A search was made among 14 crystals that contain hafnium for a shear modulus of 67 GPa, within 6 GPa, with each candidate calculated in turn using PET-OMAD-S in UPET.

The table below gives the mean nearest-neighbour distance of every candidate, as known from previous calculations.

```
candidate          mean nearest-neighbour distance (Å)
HfV3Si4 (Pmm2)                                    2.52
SrHf5 (P2/m)                                      3.06
Hf6NbC4N3 (R3m)                                   2.25
Zr2HfTiSi8 (Amm2)                                 2.54
HfTi (P4/mmm)                                     2.96
HfTi3CN3 (Pm-3m)                                  2.16
Zr3HfN4 (P-3m1)                                   2.26
ScHf3N4 (Pm-3m)                                   2.24
HfAl2Ru (F-43m)                                   2.73
Zr2HfMoC4 (Cm)                                    2.25
ZrHf2BC2 (P3m1)                                   2.32
MgHfP2 (R-3m)                                     2.62
Mg2HfGeSe6 (R3)                                   2.60
ZrHfTi2N4 (Cmmm)                                  2.18
```

In earlier results for crystals that contain hafnium, crystals whose mean nearest-neighbour distance was larger mostly had a lower shear modulus. Candidates were chosen with this in mind. ScHf3N4 was calculated first, and its shear modulus was found to be 168 GPa. To lower the result, a candidate with a larger mean nearest-neighbour distance was selected, namely HfAl2Ru (2.73 Å). It gave 30 GPa. A straight line through the last two results put the target at a mean nearest-neighbour distance of about 2.60 Å. Of the candidates left, Mg2HfGeSe6 came nearest, at 2.60 Å, and it gave 23 GPa. The value for Mg2HfGeSe6 departed from the target rather than approaching it, indicating that factors other than the mean nearest-neighbour distance were involved. As the value fell short of the target, the next candidate was ZrHf2BC2, whose mean nearest-neighbour distance was smaller at 2.32 Å. The result was 134 GPa. By a linear estimate from the two latest results, the target corresponds to a mean nearest-neighbour distance of about 2.49 Å. The closest remaining candidate, HfV3Si4 at 2.52 Å, yielded 64 GPa. The value agreed with the target of 67 GPa, so this crystal was taken as the one sought.